# Finding the biaxial strain in its plane for a target ionisation energy in PtSnSe4 (single layer)

The workflow varies the biaxial strain in its plane for PtSnSe4 (single layer). It stops when the calculated ionisation energy is within 0.02 eV of 5.40 eV. All runs use PBE in VASP 6.6.1. Only the settings -3, -1.5, 0, +1.5 and +3 % are available for runs.

Run one uses 0 %. It yields 5.50 eV. The first value exceeds the target. To find the direction, a second run is made at -3 %. Its result is 5.27 eV. The linear estimate through the two latest points is -1.3 %. Rounded to an available setting, this is -1.5 %. The calculation there gives 5.39 eV. The target of 5.40 eV is reached within the tolerance. The search stops after three runs.